We want to find the share of Si replaced by Hf at which Si3GeO8 (C2/m) has a lattice parameter a of 8.5575 Å, give or take 0.0400 Å. To find it, we run LDA calculations in SIESTA 5.4.2. The available settings are limited to 0, 33.3, 66.7 and 100 %.

The first run, at 100 %, gives 9.2987 Å. The value from the first run, made at one end of the range of settings, is too high. The remaining candidates all lie on one side of it. Taking 66.7 % next, we get 8.8067 Å.

Still short of the target, though closer. Going further, to 33.3 %, we obtain 8.5641 Å. This lies within the tolerance around the target of 8.5575 Å, and the search stops after three runs.